We search 13 crystals that contain tantalum for a Young's modulus of 308 GPa, within 10 GPa, calculating one candidate after another with PET-OMat-S in UPET 0.3.1.

Earlier calculations provide the volume per atom for every candidate, listed in the following table.

```
candidate    structure  volume per atom (Å³)
TaRh            P4/nmm                 16.34
Ta2NbWO8          C2/m                 12.34
TaCrMo4N6         P3m1                  9.97
TiTaSi          P3_212                 16.04
TiTa2Co9          Cmmm                 11.82
TaNbMoC2           R3m                 12.55
TaNbVC3           Imm2                 10.66
TaFe         CsCl type                 14.37
Ta2Nb2CN2         Pmm2                 12.27
TaNbTe8           P422                 30.03
HfTa2C3         I4/mmm                 11.61
TiTa3Si6Ge2         C2                 15.02
Ta2VMoSi8       P4/mmm                 13.99
```

In earlier results for crystals that contain tantalum, the Young's modulus was mostly lower where the volume per atom was larger. This tells us which candidate to try next.

The first candidate is TaNbVC3, and its Young's modulus comes out as 432 GPa. That is too high, so the next pick has a larger volume per atom: TiTa3Si6Ge2, at 15.02 Å³. It gives 273 GPa. A straight line through the last two results puts the target at a volume per atom of about 14.06 Å³. The nearest remaining candidate is Ta2VMoSi8, at 13.99 Å³, and it gives 308 GPa. Ta2VMoSi8 meets the target with 308 GPa, after three runs.